We want the biaxial strain in the (110) plane at which Ba2ZrSnO6 (P4/mmm) has a density of 6.411 g/cm³, to within 0.020 g/cm³. To find it we run MACE-MPA-0+D3(BJ) in MACE at several settings. The setup allows runs at 0, +1.2, +2.4 and +3.6 % and at nothing in between.

We start at 0 % and get 6.528 g/cm³. The current result is too high. It helps to recall that stretching a crystal usually lowers its density. Following that, we moved to +1.2 %, with a result of 6.418 g/cm³. This is within the tolerance, and the search is complete after two runs.